Using PBEsol in GPAW, I search for the pressure at which the volume per atom of GaP (R-3m) equals 18.451 Å³, within 0.100 Å³. The settings at which I am able to carry out runs are 0, 4, 8 and 12 GPa.

At 0 GPa the calculation gives 20.657 Å³.

My result is too high at this point. Since pressure lowers the volume per atom, the next setting should be 4 GPa. It gives 19.738 Å³.

A linear estimate based on the last two runs gives about 9.6 GPa. Since 8 GPa is the nearest setting available, I run it and find 19.005 Å³.

Fitting a straight line through the two latest runs, I estimate 11.0 GPa. At 12 GPa, the closest setting available, the value is 18.395 Å³.

This result lies within the tolerance of the target value, so no further run is needed.